Which of 14 films that contain lithium has a band gap of 3.14 eV, within 0.20 eV? We calculate the band gap for one candidate at a time with PBEsol in VASP 6.6.1.

Before starting, we gather the mean nearest-neighbour distances of the candidates from earlier calculations, as shown in the table below.

| candidate | crystal structure | film | mean nearest-neighbour distance (Å) |
|---|---|---|---|
| Li2AgP(0001) | P6_3/mmc | 15.2 Å | 2.4983 |
| LiI(110) | rock salt | 10.5 Å | 2.8335 |
| CaLi2SiO4(100) | I-42m | 12.6 Å | 1.7969 |
| LiBiO3(11-20) | R-3c | 10.8 Å | 1.9581 |
| LiRh2As(110) | Heusler | 4.1 Å | 2.5182 |
| Li2TaNbO6(11-20) | R-3 | 10.3 Å | 1.8906 |
| LiAgCl2(10-10) | R-3m | 6.5 Å | 2.3711 |
| Li2TiO3(010) | C2/c | 8.6 Å | 1.8964 |
| LiZnN(110) | half-Heusler | 6.9 Å | 1.9819 |
| LiMg2Pt(110) | Heusler | 9.0 Å | 2.6883 |
| Li2MgPb(0001) | P6_3/mmc | 8.6 Å | 2.8428 |
| LiZn(110) | CsCl type | 8.6 Å | 2.6130 |
| Li3Mg2Ag3(111) | – | 9 Å, Li at the surface | 2.7772 |
| LiBr(10-10) | wurtzite | 14.3 Å | 2.4693 |

Earlier results for films that contain lithium show that those with a larger mean nearest-neighbour distance mostly have a smaller band gap, and we use this to guide the choice. We start with LiAgCl2(10-10), which gives 1.28 eV. Too low, so we move to a smaller mean nearest-neighbour distance and try LiBiO3(11-20) (1.9581 Å). Its result is 0.20 eV. The rule of thumb fails for LiBiO3(11-20), whose result lies further from the target. So the mean nearest-neighbour distance is not all that counts. We continue. To bring the result up, we choose CaLi2SiO4(100), whose mean nearest-neighbour distance is smaller at 1.7969 Å. The calculation gives 3.94 eV. Going by a linear estimate through the last two results, the target lies at a mean nearest-neighbour distance near 1.8314 Å. Among the remaining crystals, Li2TaNbO6(11-20) is closest with 1.8906 Å, and it gives 3.13 eV. So this is the crystal in question, and no further candidates need to be checked.